Among 10 crystals that contain niobium, we look for one whose effective hole mass is 2.10 mₑ, allowing 0.06 mₑ. Each candidate's effective hole mass is calculated in turn using r2SCAN in VASP.

Each candidate has already had its band gap calculated, and these earlier results are summarised below.

```
candidate,band gap (eV)
Nb2O5 (Pmmn),2.7
NbInCS (R3m),0.8
NbPb2BiO6 (Amm2),2.0
TaNbIn2O8 (P2),3.9
NbBiO4 (Cmc2_1),2.7
NbGaO4 (I-4m2),2.2
YScTaNbO8 (P2),4.2
MgNb2S4 (Pnnm),0.6
LiNbO3 (R-3c),3.0
TaNbO5 (Pmm2),2.4
```

To decide which candidate to try, we rely on earlier results for crystals that contain niobium, in which those with a larger band gap mostly also have a larger effective hole mass.

1. We start with TaNbIn2O8 and obtain an effective hole mass of 2.00 mₑ.
2. The result is too low, so we pick YScTaNbO8, which has a larger band gap of 4.2 eV. Its calculation gives 2.04 mₑ.

The search is thus finished after two runs, since this crystal is the one we set out to find.